## Dependence of the volume per atom of MnCo2Si (Heusler) on biaxial strain in the (001) plane

Calculations with r2SCAN in the unnamed plane-wave code are used to find the biaxial strain in the (001) plane at which MnCo2Si (Heusler) attains a volume per atom of 11.00 Å³, to within 0.03 Å³. Calculations are available only at the settings -2.4, -1.2, 0, +1.2 and +2.4 %.

A first calculation at 0 % yields 10.88 Å³. Physical reasoning fixes the next step. The present value is too low, and stretching a crystal usually gives it more volume, so the search continues with +2.4 %, giving 11.16 Å³.

Following a straight line through the two latest results leads to about +1.0 %. The nearest setting, +1.2 %, produces 11.02 Å³. The result therefore matches the target of 11.00 Å³ within the tolerance, and no further runs are needed.